This brief searches 10 crystals of space group F222 for a density of 5.39 g/cm³ within 0.10 g/cm³. Candidates are calculated one by one with PET-MAD-S 1.6 in UPET.

Known values of mean atomic mass for all candidates are as follows.

| candidate | mean atomic mass (u) |
|---|---|
| TiWSi2Ge2 | 72.19 |
| ZrTiSi4 | 41.91 |
| HfWSi4 | 79.11 |
| ZrNbGe4 | 79.11 |
| NbNiSi4 | 43.99 |
| HfTiSi4 | 56.45 |
| SnPb | 162.95 |
| ZrTaSi4 | 64.09 |
| TiVSi2Ge2 | 50.04 |
| TiMoSi2Ge2 | 57.54 |

Earlier results for crystals of space group F222 show that those with a higher mean atomic mass mostly have a higher density, which guides the choice. First comes ZrTiSi4. Its density is 4.54 g/cm³. That is too low. The next candidate has a higher mean atomic mass: ZrTaSi4 (64.09 u), which gives 6.96 g/cm³. A linear estimate from the last two results places the target near a mean atomic mass of 49.70 u. The closest remaining candidate is TiVSi2Ge2, at 50.04 u, which gives 5.90 g/cm³. Drawing a straight line through the last two points gives a mean atomic mass of roughly 43.28 u. Nearest among the rest is NbNiSi4 (43.99 u), yielding 5.43 g/cm³. Close enough to 5.39 g/cm³, so this crystal is the one looked for.